This search asks which of 8 crystals that contain carbon has a density of states near the Fermi level of 0.173 states/eV per atom, within 0.003 states/eV per atom. We calculate the density of states near the Fermi level with LDA in CP2K 2026.2, one candidate at a time. We take the crystal structures from relaxations carried out with rev-vdW-DF2. Below, we list the mean atomic mass that is already known for each candidate.

| candidate | structure | mean atomic mass (u) |
|---|---|---|
| GeSn4C3 | P3m1 | 72.9 |
| NaAgB2C2 | P-3m1 | 29.4 |
| GeSn5C4 | R3m | 71.4 |
| Si4Ge3PbC2 | R3m | 56.1 |
| Si4GeC3 | P3m1 | 27.6 |
| InAgB2C2 | P-3m1 | 44.7 |
| VInGeC | R3m | 62.6 |
| CuAgB2C2 | P-3m1 | 36.2 |

For crystals that contain carbon, earlier results link a higher mean atomic mass to a higher density of states near the Fermi level in most cases, and the choice of the next candidate follows this trend. The search begins with GeSn5C4, which gives 0.187 states/eV per atom. Since the value is too high, we move to a lower mean atomic mass and calculate VInGeC (62.6 u), which yields 0.333 states/eV per atom. Against the rule of thumb, VInGeC lands further from the target. The mean atomic mass alone does not decide the outcome. To bring the value down, the next candidate is NaAgB2C2, with a lower mean atomic mass of 29.4 u. It gives 0.135 states/eV per atom. The last two results, joined by a straight line, point to a mean atomic mass of about 35.8 u. Of the candidates left, CuAgB2C2 lies closest with 36.2 u. It gives 0.174 states/eV per atom. With this result inside the tolerance, the search is complete.